The question here is at which biaxial strain in the (100) plane the density of B3PN2 (Imm2) reaches 3.32 g/cm³, within 0.01 g/cm³, and we answer it with PBEsol calculations in VASP. The settings open to us are 0, +1.2, +2.4 and +3.6 %, and no runs are possible in between.

At +3.6 %, the first calculation yields 3.11 g/cm³. Our current value is too low. Physics points the way here: stretching a crystal usually lowers its density. Following that, we moved to +1.2 % and obtained 3.24 g/cm³.

A linear estimate based on the last two runs suggests about -0.3 %, so the next run is at 0 %, which comes out at 3.31 g/cm³. The result is within the tolerance, which completes the search after three runs.

For reference, all of these runs are collected here in the order in which they were made.

```
strain (%)  density (g/cm³)
3.6                    3.11
1.2                    3.24
0                      3.31
```